The task is to find the strain along [001] under uniaxial stress at which Sb2Se3 (Pnma) has a band gap of 0.804 eV, within 0.010 eV, using r2SCAN+rVV10 calculations in VASP. Structural relaxation was done beforehand, with PBE+D3(BJ). Not every setting is open to calculation. Runs can be carried out at -4.5, -3, -1.5 and 0 % only.

The first run, at 0 %, gives 0.949 eV.

With the first run at a limit of the range and its value too high, the remaining candidates all lie on one side. Trying −1.5 % next gives 0.878 eV.

A straight line through the last two runs reaches the target at about −3.1 %. The nearest available setting is −3 %, which gives 0.809 eV.

That meets the target within the tolerance, so no further runs are needed.